**Tuning the minimum direct gap of HfSnS4 (P-3m1) by biaxial strain in the (0001) plane**

Here we look for the biaxial strain in the (0001) plane at which the minimum direct gap of HfSnS4 (P-3m1) equals 1.56 eV, within 0.01 eV, based on PBE+D3(BJ) calculations in VASP 6.6.1. Runs are available only at the following settings: -0.8, 0, +0.8 and +1.6 %.

The search starts at 0 %, which gives 1.61 eV. That is too high. One run does not show which way to go, so a second run follows at -0.8 %. It gives 1.57 eV. This is close enough to 1.56 eV, so no further runs are needed.